Searching crystals that contain magnesium for a target band gap

Using PBEsol in VASP 6.6.1, we calculate the band gap of 11 crystals that contain magnesium one at a time until one lies within 0.1 eV of 0.5 eV.

Earlier calculations give the formation energy for every candidate. These values are collected in the following table.

```
candidate        structure  formation energy (eV/atom)
Mg2Cd3O5               R3m                     -1.6469
MgHgSi2S6               R3                     -0.6388
MgCd2C3N6             C2/m                     -0.1993
MgHgSb        half-Heusler                     -0.0350
Cs2Mg2I3Cl3             Pm                     -1.7364
Mg7ZnO8               Cmmm                     -2.6473
Mg2Cd2TeSe3             C2                     -0.8059
Lu2MgGa            Heusler                     -0.3032
MgCd4HgSe3S3            Cm                     -0.6313
Li2Mg2BiAs            P4mm                     -0.5133
Mg3Te2Se              Immm                     -0.9510
```

Earlier results for crystals that contain magnesium show that those with a higher formation energy mostly have a smaller band gap. This guides the choice of the next candidate. We start with Mg7ZnO8 and obtain a band gap of 3.8 eV. The value is too high. Mg3Te2Se, with a higher formation energy of -0.9510 eV/atom, comes next and gives 0.5 eV. This is the crystal the search was looking for.